Question: which of 8 crystals of the CsCl type has a density of 18.124 g/cm³, within 0.200 g/cm³? The density is calculated for one candidate at a time, with PET-OMAD-S in UPET. Already available for all candidates is the mean atomic mass:

| candidate | mean atomic mass (u) |
|---|---|
| TaAu | 188.96 |
| NbIn | 103.86 |
| AgSn | 113.29 |
| LiLa | 72.92 |
| ScAu | 120.96 |
| SrTl | 146.00 |
| LiTl | 105.66 |
| CuSi | 45.82 |

Earlier results for crystals of the CsCl type show that those with a higher mean atomic mass mostly have a higher density. This guides the choice.

Run 1 is CuSi. Result: 5.880 g/cm³.

The result is below target. Next comes SrTl, whose mean atomic mass is higher at 146.00 u, and it gives 7.421 g/cm³.

To bring the value up, TaAu is chosen (mean atomic mass 188.96 u, higher). Result: 18.105 g/cm³.

It meets the target of 18.124 g/cm³. This is the crystal sought.